At which biaxial strain in the (0001) plane does the density of ZnS (P6_3mc) come to 4.299 g/cm³, within 0.010 g/cm³? This is found out here by a series of calculations with PBEsol, carried out in ABINIT 10.8.3. Runs are restricted to a fixed set of settings, namely -4.5, -3, -1.5 and 0 %.

The search is started at 0 %, where 4.213 g/cm³ is obtained.

The result obtained so far is too low. This can be corrected by using the fact that stretching a crystal usually lowers its density. On that basis -1.5 % is chosen, giving 4.300 g/cm³. The result is close enough to the target, 4.299 g/cm³, and no further runs are needed. In total, two runs were made.